The search determines the biaxial strain in the (0001) plane at which the band gap of Li2TaNbO6 (R-3) reaches 5.464 eV to within 0.005 eV, using PBE0@PBE calculations in GPAW. The crystal structures were relaxed beforehand with PBEsol. The runs are restricted to -1, 0, +1 and +2 %.

The first run, at -1 %, gives 5.522 eV. A value above the target at the outermost setting leaves settings on one side only. The next, 0 %, yields 5.498 eV. A straight line through the last two runs reaches the target at about +1.4 %, and the nearest available setting, +1 %, gives 5.464 eV. This meets the target within the tolerance and concludes the search.

The following table lists all runs in chronological order.

```
strain (%)  band gap (eV)
-1                  5.522
0                   5.498
1                   5.464
```